Among 10 crystals that contain niobium, the task is to find one with a phonon-limited resistivity at 300 K of 23.95 μΩ cm, within 0.90 μΩ cm. Candidates were run with r2SCAN in the unnamed plane-wave code, one by one. Previous calculations already provide the Drude plasma energy for all candidates. They are collected in the table.

| candidate | structure | Drude plasma energy (eV) |
|---|---|---|
| TaNbMo4 | Cmmm | 6.98 |
| Nb2MoCN2 | P-6m2 | 2.65 |
| NbS | WC type | 6.13 |
| ZrTa2NbSi2 | Fmm2 | 3.91 |
| ZrNbMo2 | Heusler | 8.06 |
| ZrNbC2 | P4/mmm | 6.02 |
| Ta2NbCN2 | P-6m2 | 3.94 |
| Nb3In | P4/mmm | 3.87 |
| TaNbN | P4/nmm | 5.45 |
| TaNb2MoC2 | P3m1 | 4.08 |

Earlier data on crystals that contain niobium point the way here. Those with a higher Drude plasma energy mostly show a lower phonon-limited resistivity at 300 K.

1. The first candidate is Nb3In, whose phonon-limited resistivity at 300 K comes out at 29.42 μΩ cm.
2. Since the value is too high, the next candidate should have a higher Drude plasma energy. That is TaNbN, at 5.45 eV, and it yields 23.73 μΩ cm.

The search is finished: this is the crystal that was sought, found after two runs.